Finding the share of Ti replaced by Zr that gives HfTiN2 (P2/m) the desired mean nearest-neighbour distance

Calculations with PET-OMat-S in UPET were used to determine at which share of Ti replaced by Zr the mean nearest-neighbour distance of HfTiN2 (P2/m) comes to 2.2354 Å, within 0.0050 Å. Runs are available at 0, 33.3, 66.7 and 100 % and at no other settings, which means the setting in question can only be one of these.

The search begins at 0 %, where the result is 2.1686 Å. With the first run placed at an extreme setting and its result too low, the remaining choices all lay on one side of it. The search therefore continued with 66.7 %, and the result there was 2.2374 Å. That is close enough to 2.2354 Å to fall within the tolerance, and no further runs were needed. Between the runs, a value of exactly 2.2354 Å would correspond to about 64.8 %.